Looking through crystals that contain gallium for the right minimum direct gap

This example shows how to search 12 crystals that contain gallium for a minimum direct gap of 0.47 eV, to within 0.09 eV, by calculating the minimum direct gap of one candidate at a time with PBE in GPAW 26.7.0. Note for beginners: the structures were not relaxed with the same method. That step was done beforehand with PBEsol.

For every candidate we already know the mean atomic mass, as shown in the following table.

\begin{tabular}{lrr}
\hline
candidate & structure & mean atomic mass (u) \\
\hline
AlGa2In2N5 & Imm2 & 46.6 \\
Sc2GaN3 & P6\_3/mmc & 33.6 \\
ScGaN2 & I4\_1/amd & 35.7 \\
YAlGa2As4 & Pm & 69.4 \\
GaInP2 & R3m & 61.6 \\
Ga2SiGeO7 & Cm & 32.0 \\
GaInP2 & Pmn2\_1 & 61.6 \\
Al2Ga3InN6 & P3m1 & 38.5 \\
Na3GaO3 & C2/m & 26.7 \\
GaAlN2 & P2/m & 31.2 \\
Y2ScGaN4 & P2/m & 43.6 \\
Al2GaP3 & P3m1 & 36.1 \\
\hline
\end{tabular}

We can use earlier results for crystals that contain gallium here: those with a higher mean atomic mass mostly have a smaller minimum direct gap, so this guides the choice. We start with AlGa2In2N5, whose minimum direct gap comes out as 0.96 eV. That is too high, so we pick a crystal with a higher mean atomic mass: GaInP2 (R3m), whose mean atomic mass is 61.6 u. It gives 0.77 eV. We are above the target, so we go to YAlGa2As4, whose mean atomic mass is higher at 69.4 u. This gives 0.43 eV. This is close enough, so this crystal is our answer after three runs.